Calculations with PBEsol, run in VASP 6.6.1, are used here to find which of 13 crystals with the cubic perovskite structure has a lattice parameter a of 4.54 Å, within a tolerance of 0.09 Å, testing one candidate at a time.

The mean atomic mass needs no new calculation, since it is known for every candidate. Here it is.

| candidate | mean atomic mass (u) |
|---|---|
| SrFeO3 | 38.3 |
| HfZnS3 | 68.0 |
| CsSnI3 | 126.5 |
| NaCaF3 | 24.0 |
| KCaCl3 | 37.1 |
| MgAgH3 | 27.0 |
| BaZrO3 | 55.3 |
| RbPdCl3 | 59.6 |
| NaSnF3 | 39.7 |
| KNbO3 | 36.0 |
| CsCaH3 | 35.2 |
| NaSrI3 | 98.3 |
| BeTeSe3 | 74.7 |

Among crystals with the cubic perovskite structure, a higher mean atomic mass has mostly gone together with a larger lattice parameter a in earlier results, and the search makes use of this. The calculation for NaSrI3, the first candidate, gives 6.30 Å. The last result lies above the target, which calls for a lower mean atomic mass. The candidate CsCaH3, at 35.2 u, yields 4.55 Å. The target of 4.54 Å has now been reached closely enough, and this crystal ends the search after two runs.